Among 11 crystals of three elements, find one with a density of 7.66 g/cm³ to within 0.30 g/cm³. Each candidate needs its own PBEsol calculation in VASP. The known values of mean atomic mass for the candidates are as follows.

```
candidate	structure	mean atomic mass (u)
GdNiBi	half-Heusler	141.64
Pr2Ge2Sn	P4/mbm	109.16
Al5CoCu3	P2/m	42.72
KLi3F4	Pm-3m	16.99
Mg5TeS4	I4/m	37.74
CaCuAs	I4_1md	59.52
GaAlAs2	Pm	61.64
HfNb3O8	Pmmm	48.77
CdCuSi	P6_3/mmc	68.01
Li4GeO4	P-1	18.27
CuIrMo2	Pmm2	111.92
```

We use a rule from earlier results for crystals of three elements. A higher mean atomic mass usually comes with a higher density. This guides the choice. Our first choice is CaCuAs. The calculation gives 5.01 g/cm³. A higher mean atomic mass should bring the value up. So we try Pr2Ge2Sn, at 109.16 u. The result is 7.65 g/cm³. This is the crystal we were looking for.